This section determines the biaxial strain in the (001) plane at which LaTiO3 (cubic perovskite) has a strain normal to the plane of 2.0 %, within 0.2 %, using r2SCAN+rVV10 in VASP 6.6.1. For this search, the permitted settings are -2.4, -1.2, +1.2 and +2.4 % and no others.

With the first setting, +2.4 %, the value is -1.7 %. So far the value is too low. Since a crystal that is stretched in a plane usually gets thinner across it, the next setting lies on the side that corrects this, and +1.2 % gives -1.0 %. At -2.4 %, beyond the last setting in the same direction, the result is 2.0 %. This lies within the tolerance, and the search ends here.